The question was which of 13 crystals that contain oxygen has a maximum atomic spin moment of 3.55 μB, to within 0.10 μB. I calculated the maximum atomic spin moment for one candidate at a time with PBE in SIESTA 5.4.2. For each candidate, the density of states near the Fermi level is known from earlier work, and I've listed it below.

<table>
<tr><th>candidate</th><th>DOS within 0.2 eV of the Fermi level (states/eV per atom)</th></tr>
<tr><td>TaFeSn2O6 (P4/mmm)</td><td>0.243</td></tr>
<tr><td>Ba3NiP2O (P4/mmm)</td><td>0.868</td></tr>
<tr><td>RuBiO3 (R3m)</td><td>0.616</td></tr>
<tr><td>SrFe2SnO6 (P4/mmm)</td><td>0.289</td></tr>
<tr><td>Ca2VFeO6 (P4/mmm)</td><td>0.257</td></tr>
<tr><td>MnCrO4 (Cmmm)</td><td>0.280</td></tr>
<tr><td>MnO (rock salt)</td><td>0.363</td></tr>
<tr><td>LiScFe2O4 (P4/mmm)</td><td>0.409</td></tr>
<tr><td>MgCuO2 (Pmn2_1)</td><td>0.908</td></tr>
<tr><td>CrSnO3 (R3c)</td><td>0.473</td></tr>
<tr><td>GaInFeO4 (R3m)</td><td>0.480</td></tr>
<tr><td>LiCoO2 (P4/mmm)</td><td>0.700</td></tr>
<tr><td>Ca2TaRuO6 (P4/mmm)</td><td>0.255</td></tr>
</table>

Past results for crystals that contain oxygen show the density of states near the Fermi level and maximum atomic spin moment moving in opposite directions for the most part, with a higher density of states near the Fermi level generally meaning a smaller maximum atomic spin moment. That shaped the order of the search.

The search began with CrSnO3, giving 2.38 μB.

Too low, so I moved to a crystal with a lower density of states near the Fermi level, namely MnCrO4 (0.280 states/eV per atom), which gave 2.45 μB.

The value falls short, which calls for a lower density of states near the Fermi level. TaFeSn2O6, with 0.243 states/eV per atom, gave 3.61 μB.

This crystal fits the target, so no further candidates needed checking.